### Locating a target density of states near the Fermi level among crystals that contain phosphorus

The search concerns 11 crystals that contain phosphorus, of which one with a density of states near the Fermi level of 0.541 states/eV per atom (within 0.020 states/eV per atom) is wanted. Each density of states near the Fermi level is calculated separately with r2SCAN+D3(BJ) in GPAW.

For each candidate, the mean nearest-neighbour distance from earlier calculations is shown in the table.

\begin{tabular}{lrr}
\hline
candidate & structure & mean nearest-neighbour distance (Å) \\
\hline
TaBiP2Cl2 & P-6m2 & 2.721 \\
ScTaP2Cl2 & P-6m2 & 2.601 \\
Zn2PH & P-6m2 & 2.286 \\
Ba2P & R-3m & 3.181 \\
AlP & WC type & 2.540 \\
AlSbP2 & P-4m2 & 2.446 \\
SnP & R3m & 2.530 \\
AlP & rock salt & 2.513 \\
Zn2PCl & P-6m2 & 2.423 \\
SnP & R-3m & 2.530 \\
In2PTe & Imma & 2.755 \\
\hline
\end{tabular}

Earlier results for crystals that contain phosphorus indicate that a larger mean nearest-neighbour distance mostly comes with a higher density of states near the Fermi level, and the candidates are chosen with this in mind. As the first candidate, AlP (rock salt) is calculated, and its density of states near the Fermi level comes out as 0.279 states/eV per atom. As the value is too low, TaBiP2Cl2 is calculated next, its mean nearest-neighbour distance being larger at 2.721 Å. The result is 0.534 states/eV per atom. The target is met by this crystal, so no further candidates are examined.